The task is to find which of 9 crystals that contain potassium has an effective electron mass of 0.363 mₑ, within 0.010 mₑ. We calculate the effective electron mass for one candidate at a time with WC in GPAW 26.7.0. The crystal structures had been relaxed with r2SCAN before these calculations.

For each candidate, the band gap is known from previous calculations:

\begin{tabular}{lr}
\hline
candidate & band gap (eV) \\
\hline
RbKH2 (P4/mmm) & 2.725 \\
K2SnCl6 (Fm-3m) & 2.410 \\
K2TaNbO6 (Cm) & 2.139 \\
KBrO3 (R3m) & 3.640 \\
K2S (antifluorite) & 2.337 \\
K2CdCl4 (I4/mmm) & 3.134 \\
KBaTiNbO6 (F-43m) & 1.601 \\
KTeCN (Pbcm) & 2.771 \\
KTaO3 (cubic perovskite) & 2.088 \\
\hline
\end{tabular}

Among crystals that contain potassium, a larger band gap mostly goes with a larger effective electron mass, according to earlier results. That helps us decide which candidate to try.

1. Our first candidate, KBrO3, gives an effective electron mass of 0.666 mₑ.
2. The value is above the target, so we go to a smaller band gap. K2S, with 2.337 eV, gives 0.360 mₑ.

That matches the target within the tolerance, and the search ends with this crystal.